For TaW (Cmmm), what biaxial strain in the (001) plane gives a density of 18.15 g/cm³ within 0.03 g/cm³? Calculations with PBEsol, done in the unnamed code, will tell us. The available settings are -1.2, 0, +1.2 and +2.4 %. Any answer therefore has to be one of these values.

At 0 %, the starting point, the calculation yields 18.36 g/cm³. The result so far is too high. Since stretching a crystal usually lowers its density, the next setting should lie on the side that corrects this, so we ran +1.2 %, which gave 18.16 g/cm³. This meets the target: at +1.2 %, the value is 18.16 g/cm³. The search took two runs.